This entry records a search for the strain along [100] under uniaxial stress at which Al4GaInN6 (Cm) attains a minimum direct gap of 2.53 eV to within 0.01 eV, using PBE in CP2K. Structural relaxation was done separately, with PBEsol, prior to the calculations reported here. For this question the available runs cover -2.25, -1.5, -0.75 and 0 % only.

Starting at 0 %, the calculation gives 2.41 eV.

The opening run sat at the end of the available range and fell short of the target. Only one direction is left to try, so -1.5 % follows, with a result of 2.51 eV.

The last step went the right way but not far enough, so the next run is at -2.25 %, further on, and gives 2.56 eV.

Although -2.25 % and -1.5 % are adjacent settings whose results enclose the target of 2.53 eV, neither falls within the tolerance, so the search finds no match. Of the two, -1.5 % comes closest at 2.51 eV. A linear interpolation between them suggests the target would be reached near -1.80 %.